The search covers 13 crystals of four elements. Goal: an effective electron mass of 0.40 mₑ, within 0.01 mₑ. Each candidate is run separately with PBEsol in SIESTA. All crystals were relaxed with PBE first.

Known from earlier calculations, the minimum direct gap values of the candidates are as follows.

| candidate | minimum direct gap (eV) |
|---|---|
| LaAl2BiO6 (P4/mmm) | 3.05 |
| ScGaSnO5 (P2/m) | 1.87 |
| Al3Ga4InN8 (Cm) | 1.77 |
| LiTa2AgO6 (Cmmm) | 1.51 |
| Sc2Al3CuO8 (P1) | 2.13 |
| ScTaSn2O6 (P4/mmm) | 1.57 |
| LuScSi2O7 (C2) | 4.66 |
| Cs2Pb2I3Cl3 (Pmm2) | 1.82 |
| Cs2LiSbBr6 (Amm2) | 0.42 |
| Mg5ZnSe5S (Pm) | 2.21 |
| NaLiTa2O6 (Cmmm) | 2.62 |
| BaCdSn2O6 (R3) | 1.34 |
| TaInSn2O6 (P4/mmm) | 1.70 |

In earlier results on crystals of four elements, minimum direct gaps and effective electron masses mostly rise together: a larger minimum direct gap, a larger effective electron mass. That guides the choice.

The first candidate is ScTaSn2O6. Its effective electron mass comes out as 0.24 mₑ. Too low. A crystal with a larger minimum direct gap comes next: Cs2Pb2I3Cl3, at 1.82 eV. It gives 0.25 mₑ. To bring the value up, the next candidate has a larger minimum direct gap: Mg5ZnSe5S (2.21 eV). It returns 0.19 mₑ. The result for Mg5ZnSe5S moved away from the target, against the rule of thumb. Minimum direct gap is not all that counts. To bring the value up, the next candidate has a larger minimum direct gap: LaAl2BiO6 (3.05 eV). It returns 0.40 mₑ. The search ends here, after four runs. This crystal is the one sought.